# Search among crystals of space group Cmce for a given density

Goal: find which of 10 crystals of space group Cmce has a density of 10.2 g/cm³, within 0.2 g/cm³. The density is calculated for one candidate at a time with r2SCAN in VASP 6.6.1.

For guidance, the known mean atomic mass of all candidates:

| candidate | mean atomic mass (u) |
|---|---|
| Ga | 70 |
| Si | 28 |
| K | 39 |
| Tl | 204 |
| Cl | 35 |
| Sn | 119 |
| Sr | 88 |
| In | 115 |
| B | 11 |
| Mg | 24 |

Guide for the choice: in earlier results for crystals of space group Cmce, mean atomic mass and density mostly rise together, a higher mean atomic mass with a higher density.

In is calculated first and gives 6.6 g/cm³. That is below the target, so the next candidate should have a higher mean atomic mass: Tl, whose mean atomic mass is 204 u. It gives 10.1 g/cm³. Found after two runs: this crystal is within the tolerance of the target value.